At what pressure does the lattice parameter a of Be (hcp) come to 2.222 Å, to within 0.003 Å? I looked for it with PBEsol, run in the unnamed plane-wave code. The runs are limited to 0, 2.5, 5 and 10 GPa.

Starting at 0 GPa, I got 2.253 Å. Right now the value is too high. Since pressure usually shortens the lattice parameters, I moved to 2.5 GPa. The value there is 2.238 Å. From the last two runs, a linear estimate gives about 5.2 GPa. The closest available choice is 5 GPa. The result there is 2.223 Å. That is close enough to the target of 2.222 Å, and I stopped there.